We want the biaxial strain in the (0001) plane that brings the density of states near the Fermi level of Pt6RhIr (P-6m2) to 1.744 states/eV per atom, to within 0.020 states/eV per atom. Calculations with r2SCAN in VASP are used to find it. Only the settings -3.6, -2.4, -1.2 and 0 % can be used for runs.

We start at -1.2 % and obtain 1.623 states/eV per atom. That falls short of the target. To learn which way to move, we run a second calculation at 0 % and obtain 1.756 states/eV per atom. This meets the target within the tolerance, and the search is complete after two runs.